Goal: a mean nearest-neighbour distance of 2.7409 Å (tolerance 0.0010 Å) for WMo3Te8 (Pmm2), by adjusting the biaxial strain in the (010) plane. Method: rev-vdW-DF2 in Quantum ESPRESSO 7.5. I can only run calculations at the following settings: -2, -1, 0, +1 and +2 %.

Starting point: 0 %, result 2.7338 Å.

So far the result is too low. It is known that stretching a crystal usually moves its atoms apart. On that basis I continued with +2 %, which gave 2.7480 Å.

A straight line through the last two runs reaches the target at about +1.0 %. The nearest available setting is +1 %, which gave 2.7407 Å.

The result lies within the tolerance of the target, so no further runs are needed.